Which of these 9 films that contain molybdenum has a surface energy of 2.187 J/m², within 0.050 J/m²? We find out by calculating one candidate after another with PBEsol in VASP 6.6.1.

For every candidate, the mean nearest-neighbour distance is available from earlier calculations. They are listed below.

| candidate | crystal structure | film | mean nearest-neighbour distance (Å) |
|---|---|---|---|
| W2MoSi6(110) | Fmmm | 7.8 Å | 2.46 |
| Nb2WMo2(0001) | R-3m | 4.6 Å | 2.49 |
| TiMo(010) | Cmmm | 9.3 Å | 2.65 |
| NbWMo(11-20) | P3m1 | 4.5 Å | 2.57 |
| WMoO4(010) | Cmmm | 14.0 Å | 1.95 |
| MoP(11-20) | WC type | 11.2 Å | 2.41 |
| TiMo3N2(010) | Imm2 | 8.4 Å | 2.05 |
| WMo(001) | Pmmm | 15.6 Å | 2.68 |
| TaWMo(010) | Fmm2 | 11.3 Å | 2.71 |

Earlier results on films that contain molybdenum link the two properties. Where the mean nearest-neighbour distance is larger, the surface energy is mostly higher as well, and this guides which candidate to try. The first crystal calculated is WMo(001). Result: 3.327 J/m². Above target. Next is TiMo3N2(010), with a smaller mean nearest-neighbour distance of 2.05 Å. Result: 2.190 J/m². That matches the target of 2.187 J/m², so this crystal is the one, found after two runs.